# Finding a crystal with a given formation energy among crystals that contain molybdenum

This search asks which of 13 crystals that contain molybdenum reaches a formation energy of -1.7775 eV/atom, within 0.0400 eV/atom. We use PBE in the unnamed plane-wave code and calculate one candidate at a time.

We begin with what earlier calculations tell us: the mean nearest-neighbour distance of every candidate, shown in the table below.

| candidate | structure | mean nearest-neighbour distance (Å) |
|---|---|---|
| MoTe2 | Pa-3 | 2.7927 |
| TaMo5N6 | Cm | 2.1758 |
| NiMo | P4/mmm | 2.5542 |
| HfMoN2 | P-3m1 | 2.2305 |
| WMoSi3Ge | Amm2 | 2.6218 |
| ReMoO6 | P4/nmm | 1.8260 |
| Nb2NiWMo4 | P4/mmm | 2.7371 |
| TiCo3Ru3Mo | Pm | 2.5767 |
| MoC | NiAs type | 2.2069 |
| WMoN2 | Cm | 2.1753 |
| Ta2Mo3 | Fmmm | 2.7284 |
| ZrHfTi2Mo8 | P3m1 | 2.7610 |
| TiMo | CsCl type | 2.7403 |

For crystals that contain molybdenum, earlier results show that the mean nearest-neighbour distance and the formation energy mostly rise together, so that a larger mean nearest-neighbour distance goes with a higher formation energy. We used this trend to pick the next candidate.

The calculation for TaMo5N6, the first candidate, gives -0.4407 eV/atom.

We need to bring the value down, so the next crystal should have a smaller mean nearest-neighbour distance. We pick ReMoO6 (1.8260 Å) and get -1.7960 eV/atom.

That matches the target of -1.7775 eV/atom, and so this crystal is the one sought. The search took two runs in total.